### Which of the crystals that contain silicon has the wanted minimum direct gap

Target: a minimum direct gap of 5.9 eV, give or take 0.2 eV. Candidates: 8 crystals that contain silicon. Method: AM05 in ABINIT, one crystal per run. All structures were first relaxed with LDA. The calculations here then started from them. The mean atomic mass is known for all candidates. Here it is:

| candidate | structure | mean atomic mass (u) |
|---|---|---|
| TiSiO4 | Cmmm | 23 |
| SiO2 | P4_32_12 | 20 |
| HfSi2O6 | C222 | 37 |
| SiGe | zinc blende | 50 |
| SiGe | R-3m | 50 |
| SiGe | wurtzite | 50 |
| SiGeO4 | Cmmm | 27 |
| SnSiO4 | Cmmm | 35 |

In earlier results for crystals that contain silicon, mean atomic mass and minimum direct gap mostly move in opposite directions: a higher mean atomic mass, a smaller minimum direct gap. That tells us where to look.

First candidate: SiGe (R-3m). Its minimum direct gap comes out at 1.0 eV.

Below target. Next is SiO2, with a lower mean atomic mass of 20 u. Result: 5.8 eV.

SiO2: 5.8 eV, on target. In total, two runs.